# Step by step: setting the volume per atom of Si2GeSnC2 (Imm2) with the pressure

We look for the pressure at which Si2GeSnC2 (Imm2) has a volume per atom of 14.346 Å³. A result within 0.050 Å³ of this counts as a match. All runs use PBEsol in VASP. Before we look for an answer, keep in mind that calculations can only be run at a fixed set of settings, namely 0, 3, 6 and 9 GPa.

As a starting point we choose 0 GPa, and the calculation gives 14.961 Å³. The value so far is too high. We know that pressure lowers the volume per atom, so the next setting should lie on the side this points to. We try 6 GPa, which gives 14.329 Å³. This is close enough to the target of 14.346 Å³, so the search ends after two runs. An interpolation between the runs places exactly 14.346 Å³ at roughly 5.84 GPa.